We want the biaxial strain in the (001) plane at which the mean nearest-neighbour distance of Rb3KNi2O4 (Amm2) reaches 2.1491 Å, within 0.0020 Å. PBE calculations in the unnamed code answer this. We restrict the search to the settings we can compute, which are -2.4, -1.2, 0, +1.2 and +2.4 %.

At 0 % the calculation gives 2.1654 Å. This is above the target. We do not yet know the direction, so a second run at -2.4 % follows. It yields 2.1821 Å. The linear estimate from the last two runs is about +2.3 %. The nearest setting we can use is +2.4 %. The result is 2.1483 Å. This is close enough. We end the search here.